# Adjusting the share of Zr replaced by Sn to reach a target band gap in ZrO2 (P4_2/nmc)

Using HSE06 in VASP, I searched for the share of Zr replaced by Sn at which the band gap of ZrO2 (P4_2/nmc) equals 2.99 eV, within a tolerance of 0.20 eV. The calculations used crystal structures that had previously been relaxed with r2SCAN. Only the settings 0, 25, 50, 75 and 100 % can be run, and no values in between.

A first run at 100 % gave a value of 2.63 eV. 50 % was tried next, because the first run, made at the end of the range of settings, gave a value that was too low and left candidates on one side only. It gave 5.01 eV. As the runs at 50 % and 100 % lie on either side of the target, the next run was at 75 %, between them, giving 3.47 eV. No setting meets the requirement. The target of 2.99 eV lies between the results for 75 % and 100 %, which are neighbouring settings, but neither result is within the tolerance. The closer of the two is 100 %, with 2.63 eV. A straight line between the two results reaches 2.99 eV at about 89 %.